Question: at which strain along [100] under uniaxial stress does the transverse strain of SiO2 (C2) reach -0.43 %, within 0.04 %? We answer it with calculations using PET-OMat-S in UPET. The available settings are -2, -1, +1 and +2 %. There are no runs at any other setting.

At +1 %, the result is -0.21 %.

We know that a crystal that is stretched in one direction usually shrinks across it. With the current value too high, that points to +2 %, and the run there gives -0.42 %. Inside the tolerance. The search finishes after two runs.